## Density target across crystals that contain germanium

Search across 11 crystals that contain germanium. Target density: 5.18 g/cm³ ± 0.20 g/cm³. Each candidate is run with WC in SIESTA. Known mean atomic mass for each candidate:

| candidate | structure | mean atomic mass (u) |
|---|---|---|
| Si5GeN8 | F-43m | 23.2 |
| ZnCu2GeSe2S2 | Pmn2_1 | 60.9 |
| ZnAu2GeS4 | I-42m | 82.5 |
| La2SiGeO7 | Cm | 44.6 |
| GaGeBiTe4 | I-4m2 | 123.1 |
| GeSb2Se4 | I-4m2 | 90.3 |
| GeSb2Te4 | I-4m2 | 118.1 |
| TiWGe2 | Pmm2 | 94.2 |
| GaGeBiS4 | I-4m2 | 68.5 |
| SiGeO4 | Cmmm | 27.5 |
| Ni2Pt2SiGe | P4mm | 101.4 |

Earlier results on crystals that contain germanium show a trend: where mean atomic mass is higher, density is mostly higher. Candidates are chosen with this in mind.

Starting point ZnCu2GeSe2S2, result 4.97 g/cm³. Result too low. Next candidate GaGeBiS4, mean atomic mass 68.5 u, higher than before. Result 5.23 g/cm³. That matches the target of 5.18 g/cm³, so this crystal is the answer. Search closed after two runs.